# Choice of the biaxial strain in the (0001) plane for a prescribed strain normal to the plane of NbWSe3S (P3m1)

Objective: the biaxial strain in the (0001) plane at which NbWSe3S (P3m1) has a strain normal to the plane of 0.37 %, to within 0.03 %. Method: PBE+D3(BJ) as implemented in VASP. Calculations are available only at the following settings: -1, -0.5, +0.5 and +1 %.

Starting at +0.5 %, the calculation returns -0.14 %. It is known that a crystal that is stretched in a plane usually gets thinner across it. As the value so far is too low, the search moves to -0.5 %, which gives 0.06 %. Proceeding in the same direction to -1 % gives 0.36 %. The target of 0.37 % is thus reached within tolerance after three runs.